**Searching films that contain nitrogen for a target ionisation energy**

The aim is to find, among 12 films that contain nitrogen, one with an ionisation energy of 3.764 eV, within 0.100 eV. Candidates are calculated one by one with r2SCAN+D3(BJ)-ATM in the unnamed code. Earlier calculations provide these band gaps for the candidates:

| candidate | crystal structure | film | band gap (eV) |
|---|---|---|---|
| Y2ScInN4(010) | C2/m | 6.7 Å | 1.17 |
| HC2N3(110) | Cmc2_1 | 7.7 Å | 3.38 |
| ScAlN2(110) | P4/mmm | 15.0 Å | 1.52 |
| ZnAlNO(100) | Pca2_1 | 5.5 Å | 2.57 |
| YSc2N3(001) | Cmcm | 9.3 Å | 0.61 |
| AlGa4InN6(010) | Cm | 9.8 Å | 2.12 |
| Hf2CN4(10-11) | P-3m1 | 14.2 Å | 3.00 |
| MgGeN2(100) | Pna2_1 | 8.3 Å | 1.73 |
| Sc3InN4(110) | P4/mmm | 9.1 Å | 1.43 |
| Ca2NCl(11-20) | R-3m | 7.2 Å | 1.54 |
| ScInN2(11-20) | P3m1 | 8.9 Å | 1.54 |
| Sc3AlN4(11-20) | R-3m | 4.6 Å | 0.25 |

Among films that contain nitrogen, earlier results link a larger band gap to a higher ionisation energy in most cases. The search uses this.

The search starts with YSc2N3(001), which gives 3.407 eV.

Since the result lies below the target, Y2ScInN4(010) comes next, with a larger band gap of 1.17 eV. Its value is 3.764 eV.

This is the crystal the search was looking for.